Calculations with PBEsol in Quantum ESPRESSO 7.5 are used to answer one question: at which biaxial strain in the (11-20) plane does Ge3N4 (P31c) reach a density of 5.31 g/cm³, within 0.01 g/cm³? Not every setting can be computed. The runs are limited to -1.5, 0, +1.5 and +3 %.

A first calculation at 0 % gives 5.21 g/cm³. Here the result is too low. Since stretching a crystal usually lowers its density, we can tell where to look rather than guess. The next run uses −1.5 %, and it yields 5.31 g/cm³. At −1.5 % we obtain 5.31 g/cm³, and the target is met. In total the search took two runs.